Which of these 11 crystals of space group P6mm comes to a density of 1.258 g/cm³ within 0.200 g/cm³? Candidates are taken one at a time, with PBE calculations in VASP.

For guidance, the known mean atomic mass of each candidate:

| candidate | mean atomic mass (u) |
|---|---|
| TiSn2Te4 | 114 |
| Sn2TeO3 | 69 |
| SiGe3Sn2 | 81 |
| BeH2 | 4 |
| Sc2AlN2 | 29 |
| Sr | 88 |
| C | 12 |
| BaTl4S4 | 120 |
| PdB3 | 35 |
| PbH2O3 | 43 |
| Ta3B2N | 96 |

Previous results suggest that, for crystals of space group P6mm, the density is mostly higher where the mean atomic mass is higher. Candidates are picked with this in mind. The calculation for Sn2TeO3, the first candidate, gives 5.693 g/cm³. Too high. Moving to a lower mean atomic mass, we try BeH2 (4 u), which gives 1.177 g/cm³. This is the crystal we were looking for, so the search stops here.